Using PBEsol in the unnamed plane-wave code, I looked for the pressure that brings the density of Ni2PtSi2Ge (Pmm2) to 9.7 g/cm³, to within 0.1 g/cm³. Keep in mind that we can run it at 0, 4, 8 and 16 GPa, and at no other setting.

Starting at 0 GPa, the result was 9.4 g/cm³. The value so far is too low. Since pressure raises the density, the next setting belongs on the side that corrects this, so I tried 8 GPa, which gives 9.9 g/cm³. A linear estimate from the last two runs gives about 4.8 GPa. The next run was therefore at 4 GPa, the nearest available setting, with a result of 9.7 g/cm³. This result is close enough to 9.7 g/cm³, so no further runs are needed. The search took three runs in total.